The question is at which share of Na replaced by Hg the mean nearest-neighbour distance of Na3SI (Pm-3m) reaches 2.900 Å, within 0.002 Å. Calculations with PBE in the unnamed plane-wave code answer it. Runs could be performed at 0, 33.3, 66.7 and 100 % and at no other settings.

The initial run at 100 % yields 2.920 Å. The first run, at the extreme end of the available settings, gives a value above the target, so only the settings on one side remain. The next is 33.3 %, which gives 2.894 Å. The results at 33.3 % and 100 % bracket the target. A run at 66.7 %, between the two, gives 2.904 Å. Neither 33.3 % nor 66.7 %, adjacent among the available settings, gives a result within the tolerance, although the target of 2.900 Å lies between them. The better of the two is 66.7 %, with 2.904 Å. A straight line through both results meets the target at roughly 53 %.